CaCu2O3 (Pmmn): biaxial strain in the (001) plane needed for a chosen strain normal to the plane

Goal: find the biaxial strain in the (001) plane at which the strain normal to the plane of CaCu2O3 (Pmmn) reaches -0.9 %, within 0.1 %. Calculations with r2SCAN+D3(BJ)-ATM in the unnamed code answer this. Calculations are available at -1, -0.5, +0.5 and +1 % and at no other settings.

The first run, at -0.5 %, gives 0.6 %.

Current result too high, and a crystal that is stretched in a plane usually gets thinner across it, so the search moves to +1 %. Result: -1.1 %.

The results at -0.5 % and +1 % bracket the target. A run at +0.5 %, in between, gives -0.5 %.

No setting meets the target of -0.9 %. The results of +0.5 % and +1 %, neighbouring settings, lie on either side of it, but neither is within the tolerance. Closest is +1 %, with -1.1 %. A straight line between the two results reaches -0.9 % at about +0.83 %.